### A target transverse speed of sound among crystals that contain strontium

This section searches 10 crystals that contain strontium for a transverse speed of sound of 1.694 km/s, with a tolerance of 0.100 km/s. The calculations use r2SCAN in VASP and proceed candidate by candidate. The table below lists the mean nearest-neighbour distance of each candidate, as known from earlier calculations.

| candidate | structure | mean nearest-neighbour distance (Å) |
|---|---|---|
| Sr2FeBiO6 | Fm-3m | 2.17 |
| SrI2 | fluorite | 3.48 |
| SrO | rock salt | 2.58 |
| SrSnO3 | cubic perovskite | 2.20 |
| SrBr2 | fluorite | 3.21 |
| SrCl2 | fluorite | 3.03 |
| Sr4H3F5 | P-43m | 2.51 |
| SrMgO2 | P4/mmm | 2.40 |
| SrPb2 | CdI2 type | 3.19 |
| Sr3As2 | R-3c | 3.08 |

Among crystals that contain strontium, a larger mean nearest-neighbour distance has in earlier results mostly gone together with a lower transverse speed of sound. The search draws on this tendency.

The search starts with Sr4H3F5. The result is 2.955 km/s.

The value lies above the target. A larger mean nearest-neighbour distance is called for, and SrCl2, at 3.03 Å, gives 2.209 km/s.

By a linear estimate from the last two results, the target corresponds to a mean nearest-neighbour distance near 3.39 Å. The closest remaining candidate is SrI2 (3.48 Å), which yields 1.265 km/s.

A straight line through the last two results puts the target at a mean nearest-neighbour distance of about 3.28 Å. Among the remaining candidates, SrBr2 comes nearest with 3.21 Å, and it gives 1.658 km/s.

This value is close enough to the target of 1.694 km/s. The search among the crystals ends here.